Here 12 crystals that contain tellurium are screened for a band gap of 1.22 eV, with a tolerance of 0.10 eV, by calculating one candidate after the other with G0W0@PBEsol in VASP. The crystal structures were relaxed beforehand with PBEsol. The mean atomic mass, known beforehand for all candidates, is given in the table below.

| candidate | mean atomic mass (u) |
|---|---|
| Zn2CdTe2Se (P3m1) | 96.22 |
| Mg4TeSe3 (P3m1) | 57.72 |
| SrZrTeO2 (P4/mmm) | 67.69 |
| CaY2Te4 (P2/m) | 104.04 |
| TeSO6 (R-3) | 31.96 |
| KLiTe (P4/nmm) | 57.88 |
| Li3SbTe3S (R3m) | 69.68 |
| Na2Te (antifluorite) | 57.86 |
| ZnCdTeSe (Pmm2) | 96.09 |
| Rb2TeCl6 (Fm-3m) | 56.80 |
| Ga2Tl2TeSe2S (Fmm2) | 108.23 |
| Ge2TeS (Cm) | 76.23 |

Earlier results for crystals that contain tellurium show that those with a higher mean atomic mass mostly have a smaller band gap, which helps guide the choice of the next candidate.

The first candidate is Mg4TeSe3, and its band gap comes out at 2.91 eV.

The result is too high, so a crystal whose mean atomic mass is higher comes next. That is ZnCdTeSe (96.09 u), which gives 1.24 eV.

Since this meets the target value 1.22 eV, the search is finished.